Search among crystals that contain oxygen for a target elastic constant C11

This search covers 10 crystals that contain oxygen. The target is an elastic constant C11 of 65 GPa, within 10 GPa, calculated with rev-vdW-DF2 in CP2K for one candidate at a time.

From earlier calculations, the candidates have the following values of volume per atom.

| candidate | structure | volume per atom (Å³) |
|---|---|---|
| SrO | rock salt | 17.5 |
| CdO | rock salt | 13.5 |
| Rb2O | antifluorite | 26.1 |
| WO3 | P4/nmm | 13.9 |
| WO2 | rutile | 11.0 |
| SnSiO4 | F-43m | 22.7 |
| CeO2 | fluorite | 13.6 |
| HfSiO4 | F-43m | 23.0 |
| IrO2 | rutile | 10.7 |
| ZrO2 | CdI2 type | 14.4 |

For crystals that contain oxygen, previous results indicate that the elastic constant C11 is mostly lower where the volume per atom is larger. Candidates are chosen accordingly.

Starting with SrO, the result is 176 GPa. As the value is above the target, SnSiO4 is tried next, having a larger volume per atom (22.7 Å³). It yields 102 GPa. From a straight line through the last two points, a volume per atom of about 25.3 Å³ is expected to meet the target. Rb2O comes closest at 26.1 Å³ and gives 62 GPa. This crystal fulfils the requirement. No further candidates are examined.